The strain along [100] under uniaxial stress at which AlGa2BAs4 (Pm) reaches the target transverse strain

This search looks for the strain along [100] under uniaxial stress at which the transverse strain of AlGa2BAs4 (Pm) equals 0.6 %, with a tolerance of 0.1 %. The calculations are done with MACE-MPA-0 in MACE. Calculations are available only at -1.5, -0.75, +0.75 and +1.5 %.

Starting at -0.75 %, the calculation returns 0.3 %. It is established that a crystal that is stretched in one direction usually shrinks across it. With the value so far too low, the search continues at -1.5 %. The result is 0.6 %. This meets the tolerance. The search is complete.